Question: which of 14 point defects in crystals that contain silicon reaches a substitution energy of 0.473 eV, within 0.100 eV? Candidates are taken one by one and calculated with PBEsol in VASP.

For each candidate, the change in volume per atom is already available from earlier work. The table lists them.

| candidate | crystal structure | defect | change in volume (%) |
|---|---|---|---|
| Si2GeSnO8 | Pm | Bi-doped, cell of 48 atoms | 1.79 |
| CoSi2 | I4/mmm | Ga-doped, +1% biaxial strain in the (001) plane, cell of 24 atoms | 0.68 |
| ZnCdSiO4 | I2_12_12_1 | Al-doped, cell of 28 atoms | 0.96 |
| Si4Ge | R-3m | Ga-doped, cell of 30 atoms | 0.04 |
| Ni2SiO4 | spinel | Ga-doped, cell of 28 atoms | 1.50 |
| Sc2AlSi2 | P4/mbm | Ge-doped, cell of 30 atoms | 0.06 |
| NiSi3P4 | Fmm2 | As-doped, +0.75% biaxial strain in the (110) plane, cell of 32 atoms | 0.35 |
| Si7Ge | Pmm2 | Sn-doped, cell of 32 atoms | 1.49 |
| ZrTi2PtSi4 | Pm | Ge-doped, cell of 32 atoms | 0.54 |
| NiPtSi2 | P4mm | Ag-doped, cell of 32 atoms | 0.62 |
| Cu2HgSiTe4 | I-42m | Al-doped, cell of 32 atoms | 0.41 |
| Fe3Si | Fm-3m | As-doped, cell of 32 atoms | 0.63 |
| Y3Si2I | P-3m1 | P-doped, cell of 24 atoms | -0.63 |
| WSi2 | I4/mmm | V-doped, −1.2% biaxial strain in the (001) plane, cell of 27 atoms | -0.14 |

The choice is guided by a trend seen earlier for point defects in crystals that contain silicon. Those with a larger change in volume per atom mostly show a higher substitution energy. We start with Ag-doped NiPtSi2. Its substitution energy comes out as 2.326 eV. Since the value lies above the target, we take Ga-doped Si4Ge, whose change in volume per atom is smaller at 0.04 %. Its result is 0.461 eV. Since this lies within the tolerance, the search ends with this crystal.